# Locating a desired value of net spin moment per atom among films that contain cobalt

Which of 14 films that contain cobalt comes to a net spin moment per atom of 1.26 μB, within 0.08 μB, was determined through successive PBEsol calculations in Quantum ESPRESSO, one candidate per run.

The density of states near the Fermi level of each candidate is known from earlier calculations and is listed in the following table.

```
candidate      crystal structure                     film  DOS within 0.2 eV of the Fermi level (states/eV per atom)
FeCoB2(100)               Pmn2_1                    4.5 Å                                                        0.6
Ti2Co3Pt(110)                  –  12 Å, Pt at the surface                                                        0.9
CoCu2(001)                I4/mmm                   16.5 Å                                                        0.9
Fe2CoPd(001)                Cmcm                    6.1 Å                                                        1.0
MnCoSi(100)                 Pnma                    8.4 Å                                                        0.7
FeCo(100)                   Cmmm                    5.6 Å                                                        1.1
AlCoCuW(110)                P4mm                    5.9 Å                                                        1.0
FeCo3(001)                  C2/c                    6.1 Å                                                        1.0
Co2NiCu(100)              I4/mmm                    6.9 Å                                                        1.3
CdCoAs(100)               P4/nmm                    4.0 Å                                                        1.0
Fe2CoNi(100)               I-4m2                    3.5 Å                                                        1.1
SrCo2P2(101)              I4/mmm                    7.1 Å                                                        0.5
Fe2CoNi2(110)               I4mm                    6.9 Å                                                        1.1
FeCoIr(0001)                   –  12 Å, Ir at the surface                                                        1.3
```

Among films that contain cobalt, a higher density of states near the Fermi level has in earlier results mostly gone with a larger net spin moment per atom, which served as a guide in choosing the next candidate. The search begins with Fe2CoPd(001), which gives 2.06 μB. As the value is above the target, MnCoSi(100) is chosen next for its lower density of states near the Fermi level of 0.7 states/eV per atom, and it gives 1.30 μB. This crystal is therefore the one that was sought, and the search ended there.